Which of 14 crystals of three elements has a minimum direct gap of 2.59 eV, within 0.09 eV? The minimum direct gap is computed one candidate at a time with PBEsol in GPAW. Relaxation was done separately, with PBE. The mean atomic mass is already known for each candidate:

| candidate | structure | mean atomic mass (u) |
|---|---|---|
| SnPSe3 | P2_1/c | 77 |
| CdSiO3 | C2/m | 38 |
| Tl6TeO6 | R-3 | 112 |
| Y2Si2O7 | C2/m | 31 |
| Mg2ZnO3 | P-6m2 | 27 |
| LaTaO4 | P-4m2 | 64 |
| Li2HCl | P4/mbm | 13 |
| AlGa2N3 | Imm2 | 35 |
| MgCdTe2 | P-4m2 | 98 |
| AlInO3 | R3c | 38 |
| HfGe2N4 | Pm | 54 |
| CsLi3O2 | P-3m1 | 31 |
| SnSiO4 | Pmn2_1 | 35 |
| Si5GeN8 | I-4 | 23 |

For crystals of three elements, previous calculations show mean atomic mass and minimum direct gap mostly moving in opposite directions: a higher mean atomic mass, a smaller minimum direct gap. The choice follows from that.

First up: MgCdTe2, giving 1.24 eV. As the value fell short of the target, LaTaO4, whose mean atomic mass is lower at 64 u, was calculated next and gave 2.61 eV. It matches 2.59 eV, which ends the search after two runs.